This search concerns Ge (P6_3/mmc) and its ionisation energy. The target is 4.635 eV, with a tolerance of 0.020 eV. The setting to vary is the thickness of a hydrogen-capped film with (10-11) faces, and the runs use PBE in GPAW 26.7.0. The only settings that can be computed are 7.8, 10.9, 14 and 17.1 Å.

A first calculation at 14 Å yields 4.347 eV. This value is too low. One run does not show which way to go. A second run is therefore made at 7.8 Å. It gives 4.628 eV. This is within the tolerance of the target. The search stops here.